The question is at which biaxial strain in the (0001) plane the density of CoSn (P6/mmm) reaches 9.003 g/cm³, within 0.020 g/cm³. I answer it with PBEsol calculations in VASP. The protocol allows runs at 0, +1.2, +2.4 and +3.6 % and at no other settings.

The first run, at +2.4 %, gives 8.697 g/cm³. The last run left the value too low. Given that stretching a crystal usually lowers its density, the next setting should be 0 %. With it I get 9.009 g/cm³. That meets the target of 9.003 g/cm³ within the tolerance, and the search ends after two runs.